# MoS2 (P6_3/mmc): finding the right number of layers for a target electron affinity

So for MoS2 (P6_3/mmc), we're looking for the number of layers where the electron affinity comes out at 4.495 eV, within 0.010 eV. The runs are rSCAN, done in VASP 6.6.1. The geometries here were relaxed with PBE+D3(BJ) first. These calculations used them as they were. Runs are possible at 1, 2, 3 and 5 layers. That's the full list.

We start at 1 layer. That gives 4.288 eV. Too low at the extreme setting. So we can drop that end and look only the other way. 2 layers is next. The result is 4.340 eV. Still short of the target. We go further, to 5 layers. There it's 4.492 eV. That is inside the tolerance. We end the search after three runs.